**Which of the crystals of three elements has the wanted isotopically pure lattice thermal conductivity at 300 K**

We search among 17 crystals of three elements for one with an isotopically pure lattice thermal conductivity at 300 K of 110 W/(m K) within 4 W/(m K), computing one candidate after the other with PET-OMAD-S in UPET 0.3.1.

From earlier calculations we already know the transverse speed of sound of every candidate. The table collects these values.

| candidate | structure | transverse speed of sound (km/s) |
|---|---|---|
| CaMg2Sb2 | P-3m1 | 2.6 |
| LaScO3 | P-6m2 | 3.0 |
| GaAgTe2 | I-42d | 1.7 |
| B2PN | Pmn2_1 | 7.5 |
| RbScS2 | R-3m | 3.0 |
| LiNbO3 | R3c | 3.8 |
| ScPtSb | half-Heusler | 2.4 |
| In5Sb4As | R3m | 1.9 |
| MgCd2Se3 | P3m1 | 1.7 |
| AlBN2 | P-4m2 | 7.0 |
| Cu3SbTe4 | I-42m | 1.7 |
| MgZnO2 | R-3m | 4.1 |
| Ga3In2Sb5 | R3m | 2.0 |
| Ga3In2P5 | R3m | 2.8 |
| CsLiTe | P4/nmm | 1.3 |
| ScAl2N3 | I-4m2 | 4.6 |
| KLaS2 | R-3m | 2.3 |

To choose candidates, we use a trend from earlier results: among crystals of three elements, a higher transverse speed of sound mostly comes with a higher isotopically pure lattice thermal conductivity at 300 K.

1. First we compute ScAl2N3 and find an isotopically pure lattice thermal conductivity at 300 K of 103 W/(m K).
2. The result falls short of the target. Next comes AlBN2, whose transverse speed of sound is higher at 7.0 km/s, and it yields 112 W/(m K).

The result satisfies the target 110 W/(m K), so the search ends here. It takes two runs.